# A search among crystals that contain silicon for a given minimum direct gap

The goal is a minimum direct gap of 5.390 eV, within 0.200 eV, among 15 crystals that contain silicon. The candidates are calculated one by one with WC in Elk 10.4.9. The geometries were taken from an earlier relaxation with PBEsol. The following table lists the mean atomic mass of all candidates, which is already available.

\begin{tabular}{lrr}
\hline
candidate & structure & mean atomic mass (u) \\
\hline
Ca2Si & antifluorite & 36.08 \\
SiO2 & rutile & 20.03 \\
SiO2 & P4\_2/mnm & 20.03 \\
TiSiC2 & P3m1 & 24.99 \\
Sr2Si & antifluorite & 67.78 \\
TiPdSi & half-Heusler & 60.79 \\
Si7Ge & Pmm2 & 33.65 \\
SiC & wurtzite & 20.05 \\
ZnSiAs2 & I-42d & 60.83 \\
RuSi & P2\_13 & 64.58 \\
SiC & zinc blende & 20.05 \\
Si2Ge & P3m1 & 42.93 \\
SiSn & zinc blende & 73.40 \\
HfNiSi & half-Heusler & 88.42 \\
ZnSiN2 & R-3m & 30.37 \\
\hline
\end{tabular}

To pick candidates, we rely on what earlier results for crystals that contain silicon show: those with a higher mean atomic mass mostly have a smaller minimum direct gap.

For TiSiC2, the first candidate, the calculation yields 1.027 eV. Below target. A candidate with a lower mean atomic mass is taken: SiO2 (rutile), mean atomic mass = 20.03 u, giving 5.359 eV. With this result the search is complete, as this crystal is the one we set out to find.